We search 12 crystals that contain silicon for one with a minimum direct gap of 1.3 eV, within 0.3 eV. Each candidate is calculated separately with GLLB-SC in GPAW 26.7.0. The relaxed structures come from PBEsol. The mean atomic mass of each candidate is already known:

\begin{tabular}{lrr}
\hline
candidate & structure & mean atomic mass (u) \\
\hline
SiGe3O8 & Immm & 31 \\
SiGe & P6\_3mc & 50 \\
BaTlSiH & P3m1 & 93 \\
ZnSiP2 & I-42d & 39 \\
SiGeN2O & Cc & 29 \\
HfSi5N8 & I-4 & 31 \\
Si3GeO8 & Cmmm & 24 \\
SiGeO4 & Pc & 27 \\
Li2CdSiO4 & C2/m & 27 \\
MgZnSi2N4 & P2\_1 & 25 \\
MgSiP2 & Pna2\_1 & 29 \\
SiO2 & Fddd & 20 \\
\hline
\end{tabular}

For crystals that contain silicon, those with a higher mean atomic mass mostly have a smaller minimum direct gap. We use this to choose the next candidate.

We calculate ZnSiP2 first and get 2.2 eV. Since the result is too high, the next candidate has a higher mean atomic mass: SiGe, at 50 u, giving 1.2 eV. The result meets the target of 1.3 eV, so this is our crystal.